**Adjusting pressure to set the maximum zone-centre phonon frequency without LO shift of HfNiSi (half-Heusler)**

Calculations with PBEsol in GPAW were used to find the pressure that brings the maximum zone-centre phonon frequency without LO shift of HfNiSi (half-Heusler) to 321.24 cm⁻¹ within 2.00 cm⁻¹. Within this data set, the setting takes the values 0, 4, 8 and 16 GPa only.

Starting at 0 GPa, the calculation gives 309.70 cm⁻¹.

An end setting was used first and its value is too low. Only one side is left to search, and 4 GPa comes next, with 322.12 cm⁻¹.

This meets the target within the tolerance, so the search terminates.

The setting that would give exactly 321.24 cm⁻¹, interpolated between the runs, is about 3.72 GPa.